For 10 crystals of space group P-4m2, the band gap is computed one by one with LDA using FLEUR MaX-R8.1, until a value of 1.53 eV within 0.06 eV is found. The geometries used here had been relaxed with PBE. Each candidate is listed with its mean atomic mass, which is known beforehand.

```
candidate	mean atomic mass (u)
In2SbAs	107
Al2SbAs	63
Mg2TeS	52
AlInAs2	73
Hg2SeS	128
Zn2TeSe	84
Ca2Sn3Pb3	132
Ga2SbAs	84
YTaO4	56
CuAgCl2	61
```

The choice is guided by earlier results for crystals of space group P-4m2, in which the band gap is mostly smaller where the mean atomic mass is higher. Starting with Ga2SbAs, the result is 0.00 eV. The value falls short of the target. Next, Mg2TeS is chosen for its lower mean atomic mass (52 u), and 1.49 eV is obtained. This is the crystal that was sought, and the search ends after two runs.